Finding the biaxial strain in the (001) plane that gives ZnHgS2 (Cm) a chosen density

The question is at which biaxial strain in the (001) plane the density of ZnHgS2 (Cm) reaches 6.13 g/cm³, within 0.01 g/cm³. Calculations with PET-MAD-S 1.6+D3(BJ) in UPET are used to answer it. No settings other than -0.8, 0, +0.8 and +1.6 % can be run.

The first setting tried is 0 %. It gives 6.17 g/cm³. Because stretching a crystal usually lowers its density, the search can respond to a value that is too high in a definite way. It continues with +1.6 %. That run gives 6.09 g/cm³. Fitting a straight line through the last two runs suggests about +0.80 %. At +0.8 %, the nearest available setting, the value is 6.13 g/cm³. This meets the target of 6.13 g/cm³ within the tolerance. Three runs were needed in total.